This search covers 14 crystals that contain zinc and targets a band gap of 4.222 eV within 0.100 eV. The band gap is calculated for each candidate in turn, with LAK in VASP. All structures had been relaxed with PBEsol before these calculations. The candidates and their known mean atomic mass are as follows.

\begin{tabular}{lrr}
\hline
candidate & structure & mean atomic mass (u) \\
\hline
Zn2Hg4Te3Se3 & Pm & 129.40 \\
ZrZn4Bi2P2 & P4/mmm & 92.52 \\
ZnSnO3 & R32 & 46.42 \\
ZnCu3O4 & Pmmm & 40.00 \\
ZnF2 & rutile & 34.46 \\
ZnSn3O4 & Cmmm & 60.69 \\
TiZn2Pd & Heusler & 71.26 \\
ZnCdSe2 & P-4m2 & 83.93 \\
MgZn3Se2S2 & Fmm2 & 55.31 \\
ZnS & R3m & 48.72 \\
Zn4TeSeS2 & P-4m2 & 66.53 \\
MgZn3Cd3Se7 & R3m & 79.32 \\
ZnCd3Te4 & Cmmm & 114.13 \\
MgZnSeS & I2\_12\_12\_1 & 50.18 \\
\hline
\end{tabular}

For crystals that contain zinc, earlier results suggest that the band gap is mostly smaller where the mean atomic mass is higher, and the search follows this trend.

1. The first result, for ZnSnO3, is 2.023 eV.
2. Since the value falls short, we try ZnF2, whose mean atomic mass is lower at 34.46 u. It gives 4.278 eV.

This is the crystal we were after, which completes the search.